I looked for the biaxial strain in the (001) plane at which RbBr (rock salt) has a minimum direct gap of 4.15 eV, within 0.01 eV. The runs used PBEsol in VASP 6.6.1. Keep in mind that the settings are limited to -1.6, -0.8, 0, +0.8 and +1.6 %.

The starting point was 0 %, which gave 4.22 eV. That was above the target, and one run can't show the direction. A second run at −1.6 % gave 4.27 eV. From the last two runs, a linear estimate gives roughly +2.24 %. So I ran +1.6 %, the nearest setting. That gave 4.14 eV. This lies within the tolerance of the target. The search took three runs.